### Search over thickness of a film with (11-20) faces for a target band gap in LiAlO2 (R-3m)

We run the unnamed code with PBEsol at several values of the thickness of a film with (11-20) faces until the band gap of LiAlO2 (R-3m) lies within 0.006 eV of 3.512 eV. The setup permits runs at 5.6, 8.4, 11.2 and 14 Å. No intermediate or further settings enter the calculation.

Starting at 8.4 Å, we find 3.572 eV. We are above the target and do not yet know the direction, so we probe 11.2 Å. The result is 3.619 eV.

Wrong direction. The next run goes to 5.6 Å, on the opposite side, and returns 3.516 eV. The result meets the target of 3.512 eV within the tolerance, so the search stops here.

Below we list the runs described so far, one row per run, in order of execution.

| thickness (Å) | band gap (eV) |
|---|---|
| 8.4 | 3.572 |
| 11.2 | 3.619 |
| 5.6 | 3.516 |